I searched for the biaxial strain in the (0001) plane at which the minimum optical phonon frequency of ScGaO3 (R32) comes to 162.22 cm⁻¹, with a tolerance of 0.80 cm⁻¹, running SevenNet-l3i5 in SevenNet 0.13.0. Runs are only possible at -2.4, -1.2, 0, +1.2 and +2.4 %, so I'll stick to those.

First I tried 0 %. That gives 155.71 cm⁻¹. That falls short of the target. With only one run the direction is unknown, so I checked -1.2 %, which gives 159.47 cm⁻¹. The straight line through the last two results hits the target around -2.1 %. The closest setting is -2.4 %, and that gives 162.62 cm⁻¹. Since this is within the tolerance, I ended the search here.